Screening films that contain tellurium for a target ionisation energy

This section searches 14 films that contain tellurium for one with an ionisation energy of 4.02 eV, within 0.04 eV, calculating one candidate at a time with PBEsol in Quantum ESPRESSO.

Listed below is the mean nearest-neighbour distance for each candidate, as found in earlier calculations.

```
candidate	crystal structure	film	mean nearest-neighbour distance (Å)
Pb6Te5Se(10-10)	P-3m1	3.9 Å	2.931
Hg3Te2Se(11-20)	P3m1	9.1 Å	2.687
Cd2Pb3Te4Se(11-20)	R-3m	8.8 Å	2.852
BaLiTeF(100)	P4/nmm	4.5 Å	2.575
SrTe(110)	rock salt	11.7 Å	3.241
SnPb4TeSe4(11-20)	R3m	6.5 Å	2.772
TlMo3Te3(0001)	P6_3/m	9.1 Å	2.762
RuTe2(001)	Pa-3	6.4 Å	2.572
ZnTe(110)	zinc blende	12.8 Å	2.599
CdAg2SiTe4(100)	I-42m	15.7 Å	2.612
LaTeF(100)	P4/nmm	10.6 Å	2.652
Sn2TeS(010)	Cm	6.4 Å	2.680
Zn5Te3Se2(11-20)	R3m	6.3 Å	2.493
Cd3Hg2Te5(100)	I-4m2	4.6 Å	2.748
```

For films that contain tellurium, earlier results point to a trend: a larger mean nearest-neighbour distance mostly comes with a lower ionisation energy. The choice of candidates follows it. First comes ZnTe(110), whose ionisation energy comes out as 5.13 eV. Too high. Moving to a larger mean nearest-neighbour distance, the next choice is SrTe(110) (3.241 Å), which yields 4.04 eV. This is the crystal that was looked for, and the search ends here.